# Finding the strain along [11-20] under uniaxial stress that gives MgO (wurtzite) a wanted band gap

At which strain along [11-20] under uniaxial stress does the band gap of MgO (wurtzite) reach 4.94 eV, within 0.01 eV? To answer this, calculations with HSE06@PBE in GPAW 26.7.0 are run at several settings. It should be kept in mind that the geometries come from a prior relaxation with PBEsol. Runs can be made at -0.8, 0, +0.8 and +1.6 %, but not at values in between or beyond these.

Starting at +0.8 %, we obtain 5.02 eV.

This is too high, and a single run does not tell us which way to move, so a second run is made at −0.8 %. It gives 5.11 eV.

The linear estimate based on the two most recent runs is about +2.22 %. Since +1.6 % is the nearest setting available, we calculate there and find 4.95 eV.

This meets the target of 4.94 eV within the tolerance, and so the search is finished.